The question: at which thickness of a film with (110) faces does the ionisation energy of LiCl (rock salt) reach 6.667 eV, within 0.010 eV? Calculations with optB88-vdW in SIESTA 5.4.2 answer it. Only the settings 3.6, 7.2, 10.7 and 14.3 Å are open to us.

The search starts at 7.2 Å, which gives 6.778 eV. We are above the target. To learn the direction, a second run is needed. At 10.7 Å it gives 6.691 eV.

Right direction, not yet far enough. The run at 14.3 Å yields 6.660 eV. This falls within the tolerance. No further runs are needed.